I had 12 crystals of space group I-42m and wanted one with a band gap of 1.7 eV, give or take 0.1 eV. Using HSEsol in VASP, I calculated the band gap for one candidate after another. Before these calculations, I had relaxed the crystal structures with r2SCAN.

For every candidate, the mean atomic mass is already known:

| candidate | mean atomic mass (u) |
|---|---|
| CoCu2SiS4 | 42.79 |
| KPb2BiO6 | 75.85 |
| KZr2BiO6 | 52.65 |
| Cu3AsS4 | 49.23 |
| CoCu2PbSe4 | 88.64 |
| CdAg2GeTe4 | 113.90 |
| Ag2HgSiTe4 | 119.35 |
| Ag3AsS4 | 65.85 |
| KTi2BiO6 | 43.98 |
| CdCu2SnTe4 | 108.58 |
| KHf2BiO6 | 70.11 |
| CdCu2SiTe4 | 97.25 |

To pick the next candidate, I leaned on a pattern seen in earlier results for crystals of space group I-42m: where the mean atomic mass is higher, the band gap is mostly smaller. I started with CdCu2SnTe4, which gives 0.6 eV. Falling short of the target, I turned to a crystal with a lower mean atomic mass, CoCu2PbSe4 at 88.64 u. It gives 0.0 eV. That step with CoCu2PbSe4 took me further from the target, which shows that the mean atomic mass is not everything. The search goes on. Falling short of the target, I turned to a crystal with a lower mean atomic mass, KZr2BiO6 at 52.65 u. It gives 3.4 eV. By a straight line through the last two points, the target should lie at a mean atomic mass near 70.64 u. I chose KHf2BiO6 (70.11 u) and got 3.5 eV. The rule of thumb failed for KHf2BiO6, whose result moved away from the target. So the mean atomic mass is only part of the picture, and I continued. Since the value is too high, I chose KPb2BiO6, with a mean atomic mass of 75.85 u, which is higher. The result is 1.7 eV. That value is what I was looking for, so the search ends with this crystal.